This search concerns SnSiO4 (Cmmm): which biaxial strain in the (010) plane brings its minimum optical phonon frequency to 148.8 cm⁻¹, within 3.0 cm⁻¹? Each run is a calculation with PBEsol in VASP 6.6.1. The runs are restricted to the settings -1.5, -0.75, 0, +0.75 and +1.5 %. Intermediate values cannot be computed.

The initial run at 0 % gives a value of 135.0 cm⁻¹. The value is too low, but a single run does not indicate the direction. A second run at +0.75 % gives 147.8 cm⁻¹. This is within the tolerance, and the search ends here.